## A search over strain along [0001] under uniaxial stress for a target band gap of NaLiB2C2 (P-6m2)

Using PBEsol in VASP, we look for the strain along [0001] under uniaxial stress at which the band gap of NaLiB2C2 (P-6m2) comes to 0.66 eV, with a tolerance of 0.02 eV. Our runs are limited to the settings 0, +1, +2 and +3 %.

The search starts at 0 %, where the result is 0.86 eV.

I start at one end of the range, and the result is too high. This leaves settings on one side only. With +2 %, the value becomes 0.65 eV. The search stops here, with two runs in total, because this value matches 0.66 eV closely enough.